# Finding the pressure that gives Sc5Al3N8 (R-3m) the wanted lattice parameter a

Goal: find the pressure at which the lattice parameter a of Sc5Al3N8 (R-3m) reaches 3.026 Å, within 0.003 Å. Calculations with PET-MAD-S 1.6 in UPET answer this. The settings open to us are limited to 0, 4, 8 and 12 GPa.

At 0 GPa the result is 3.063 Å. Next run: 8 GPa, chosen because the value is too high and pressure usually shortens the lattice parameters. It gives 3.028 Å. The search ends with this run, as the result lies within the tolerance.